Control of the lattice parameter c of Ta2O5 (I4/mmm) by the pressure

The aim is to find the pressure that brings the lattice parameter c of Ta2O5 (I4/mmm) to 9.26 Å within 0.05 Å. We calculate this with PBE in ABINIT 10.8.3. We compute this quantity only at 0, 2.5, 5 and 10 GPa.

The first run, at 0 GPa, gives 9.60 Å. So far the value is too high. The known trend that pressure usually shortens the lattice parameters points toward 2.5 GPa, and the run there produces 9.49 Å. A linear estimate from the last two runs puts the target near 7.7 GPa, so we run at 10 GPa, the closest available setting, and obtain 9.11 Å. Drawing a straight line through the two latest results places the target at about 7.0 GPa. At the nearest setting, 5 GPa, we find 9.37 Å. Neither 5 GPa nor 10 GPa yields a result within the tolerance, although the target of 9.26 Å lies between them. We report 5 GPa as the closest, with 9.37 Å, and a straight line through both results meets the target at about 7.1 GPa.